# Searching crystals that contain arsenic for a chosen net spin moment per atom

Which of 14 crystals that contain arsenic has a net spin moment per atom of 0.55 μB, within 0.05 μB? The net spin moment per atom is calculated with LDA in CP2K 2026.2, one candidate at a time. Before these calculations, the structures had been relaxed with PBEsol. Earlier calculations give the density of states near the Fermi level for each candidate, as listed below.

```
candidate   structure  DOS within 0.2 eV of the Fermi level (states/eV per atom)
MnAs             Pnma                                                       0.57
CsFe2As2       I4/mmm                                                       0.87
V2In3As3          R32                                                       0.53
Co2As          P4/nmm                                                       1.26
VMnAs          P4/nmm                                                       1.08
Cr2Cu2AsP        P4mm                                                       0.47
CrFeAs2         P-3m1                                                       1.57
Mn2Zn2SbAs       P4mm                                                       0.61
LaCrAsO        P4/nmm                                                       0.34
Mn2As          P4/nmm                                                       0.53
CaCo2As2       I4/mmm                                                       0.56
Cr2SbAs        Pmn2_1                                                       0.52
CrNiAs2         P-3m1                                                       0.82
CrAs             Pnma                                                       0.61
```

Earlier results for crystals that contain arsenic show that those with a higher density of states near the Fermi level mostly have a smaller net spin moment per atom. This guides the choice of the next candidate.

The search starts with Mn2Zn2SbAs, which gives 0.04 μB. The value lies below the target, so the next candidate needs a lower density of states near the Fermi level. LaCrAsO, with 0.34 states/eV per atom, gives 0.59 μB. This crystal meets the target, which ends the search after two runs.